**Matching a set substitution energy within a group of point defects in crystals that contain silicon**

Which of 14 point defects in crystals that contain silicon has a substitution energy of 2.2 eV, within 0.2 eV? The substitution energy is calculated with PBEsol in VASP, one candidate at a time. Known changes in volume per atom of the candidates, from earlier calculations:

| candidate | crystal structure | defect | change in volume (%) |
|---|---|---|---|
| NiSi2 | fluorite | Bi-doped, cell of 24 atoms | 5.9 |
| Hf2Si3C5 | P3m1 | Y-doped, cell of 40 atoms | 1.0 |
| NiSi | P2_13 | Pt-doped, cell of 32 atoms | 1.9 |
| CoSi | P2_13 | Al-doped, cell of 32 atoms | 0.7 |
| NbSiAs | P4/nmm | In-doped, cell of 24 atoms | 2.5 |
| V3Si | Pm-3n | Sb-doped, cell of 32 atoms | 2.0 |
| ZrPt3Si4 | Pm | Ta-doped, −3% biaxial strain in the (001) plane, cell of 32 atoms | -0.6 |
| Y2Si2O7 | C2/m | Sr-doped, cell of 33 atoms | 2.5 |
| CoSi2 | R-3m | Pt-doped, −1% biaxial strain in the (111) plane, cell of 24 atoms | 2.1 |
| Si2Ge | P3m1 | P-doped, cell of 48 atoms | -0.3 |
| NbSiC2 | P3m1 | N-doped, cell of 36 atoms | -0.5 |
| MgSiN2 | Pna2_1 | Ga-doped, cell of 32 atoms | 2.0 |
| Hf2CuAuSi4 | P-4m2 | Ag-doped, cell of 32 atoms | 1.2 |
| SnSiO4 | P2_1 | P-doped, cell of 24 atoms | 6.9 |

The choice is guided by earlier results for point defects in crystals that contain silicon: a larger change in volume per atom mostly means a higher substitution energy.

Bi-doped NiSi2 comes first and yields 2.9 eV.

The result is too high. In-doped NbSiAs, with the smaller change in volume per atom of 2.5 %, follows and gives 2.1 eV.

The result meets 2.2 eV within the tolerance, and this crystal is the one looked for.